Calculations at the MEAM level in LAMMPS 22 Jul 2025 were used to locate the pressure at which FePt (P4/mmm) attains a lattice parameter c of 3.604 Å, to within 0.009 Å. Runs can be carried out only at 0, 5, 10 and 20 GPa, with no intermediate settings.

The first run, at 0 GPa, gives 3.673 Å. So far the value is too high. It is known that pressure usually shortens the lattice parameters, and the search therefore continues with 5 GPa, for which we obtain 3.625 Å.

Moving in the same direction to 10 GPa, since the last step had not gone far enough, we find 3.581 Å. Although the target of 3.604 Å falls between the results for 5 GPa and 10 GPa, which are neighbours among the available settings, neither lies within the tolerance. We therefore report 5 GPa as the closest setting, with 3.625 Å. A straight line through the two results crosses the target at about 7.4 GPa.

The following table gathers the complete set of runs from the preceding discussion, ordered as they were made.

```
pressure (GPa),c (Å)
0,3.673
5,3.625
10,3.581
```